### Finding the biaxial strain in the (001) plane at which Ga3AlN4 (Pm) reaches a target volume per atom

Target: a volume per atom of 10.96 Å³ for Ga3AlN4 (Pm), with a tolerance of 0.02 Å³. We vary the biaxial strain in the (001) plane and calculate each case with PET-MAD-S 1.6 in UPET. Any run has to use one of -2.25, -1.5, -0.75 and 0 %. Settings in between are not available.

Starting from -1.5 %, we obtain 10.90 Å³.

The current value is too low, and stretching a crystal usually gives it more volume. So the next run uses -0.75 %. The result is 11.01 Å³. So the search ends without a match. -1.5 % and -0.75 % are adjacent settings that bracket 10.96 Å³, but neither is close enough. Of the two, -0.75 % is closer, giving 11.01 Å³. A linear estimate puts the crossing at about -1.09 %.